Goal: find, among 12 gold-doped crystals, a crystal whose change in volume per atom is 1.2 % within 0.1 %. Calculations use EAM in LAMMPS, one candidate at a time.

Earlier calculations already give the distance to the site's neighbours of every candidate, listed below.

\begin{tabular}{lrrr}
\hline
candidate & crystal structure & defect & mean distance to neighbours (Å) \\
\hline
AlAg & P2/m & Au-doped, cell of 32 atoms & 2.8630 \\
NiPd & WC type & Au-doped, cell of 36 atoms & 2.7077 \\
Al2CuAg & P4mm & Au-doped, cell of 32 atoms & 2.8071 \\
CuPd & CsCl type & Au-doped, cell of 32 atoms & 2.6147 \\
Cu3Pt & Cu3Au type & Au-doped, cell of 32 atoms & 2.5805 \\
MgAl7 & R-3m & Au-doped, cell of 32 atoms & 2.9393 \\
TaAl3 & Cu3Au type & Au-doped, cell of 32 atoms & 2.9142 \\
MgAg & P4/mmm & Au-doped, +1.5\% biaxial strain in the (001) plane, cell of 32 atoms & 3.1295 \\
TaPd3 & I4/mmm & Au-doped, cell of 36 atoms & 2.8342 \\
Al4Ag3 & I4/mmm & Au-doped, cell of 35 atoms & 2.8725 \\
NiPd5 & P-3m1 & Au-doped, cell of 24 atoms & 2.7571 \\
Ti & hcp & Au-doped, cell of 36 atoms & 2.9393 \\
\hline
\end{tabular}

Earlier results for gold-doped crystals show that those with a larger distance to the site's neighbours mostly have a smaller change in volume per atom. This guides the choice among the candidates.

Au-doped Ti is calculated first and gives 0.2 %.

Since this falls short, a candidate with a smaller distance to the site's neighbours is chosen: Au-doped Al2CuAg (2.8071 Å), which returns 0.0 %.

Against expectation, Au-doped Al2CuAg lands further from the target. Clearly distance to the site's neighbours is not the only factor, and the search continues. With the value too low, Au-doped CuPd comes next for its smaller distance to the site's neighbours of 2.6147 Å, and it gives 0.3 %.

Too low. Next is Au-doped Cu3Pt, which has a smaller distance to the site's neighbours (2.5805 Å), giving 1.2 %.

After four runs, Au-doped Cu3Pt hits the target of 1.2 % with 1.2 %.